Calculations with PBE in VASP 6.6.1 are used to find which of 12 lead-doped crystals reaches a change in volume per atom of 0.8 %, within 0.2 %. We go through the candidates one by one. Earlier calculations give the distance to the site's neighbours of each candidate. The table below lists these values.

| candidate | crystal structure | defect | mean distance to neighbours (Å) |
|---|---|---|---|
| Li2PtSb | F-43m | Pb-doped, cell of 32 atoms | 2.825 |
| In3BiO6 | R3 | Pb-doped, cell of 30 atoms | 2.413 |
| YPtSb | half-Heusler | Pb-doped, cell of 24 atoms | 2.910 |
| LiVNiO4 | Cmcm | Pb-doped, cell of 28 atoms | 2.400 |
| ScZnInO4 | R3m | Pb-doped, cell of 28 atoms | 2.215 |
| ZrNbC2 | P4/mmm | Pb-doped, cell of 32 atoms | 2.373 |
| Sr2HfTiO6 | I4/m | Pb-doped, cell of 30 atoms | 2.873 |
| TaNb2CN2 | P3m1 | Pb-doped, cell of 24 atoms | 2.480 |
| LaYAl2O6 | Imm2 | Pb-doped, cell of 40 atoms | 2.238 |
| HfTa2Nb4N7 | C2/m | Pb-doped, cell of 42 atoms | 2.415 |
| GaInSbAs | R3m | Pb-doped, cell of 28 atoms | 2.855 |
| In | I-43m | Pb-doped, cell of 29 atoms | 3.664 |

In earlier results for lead-doped crystals, crystals with a larger distance to the site's neighbours mostly show a smaller change in volume per atom. The choice of candidate follows this trend. We begin with Pb-doped TaNb2CN2. Its change in volume per atom comes out as 3.4 %. Too high. To bring the value down, we move to a larger distance to the site's neighbours. The next candidate is Pb-doped Sr2HfTiO6 with 2.873 Å, and it gives 0.3 %. A straight line through the last two results puts the target at a distance to the site's neighbours of about 2.810 Å. Of the crystals left, Pb-doped Li2PtSb comes nearest, with 2.825 Å. It gives 1.0 %. That value is near enough to the target, and we stop here with this crystal.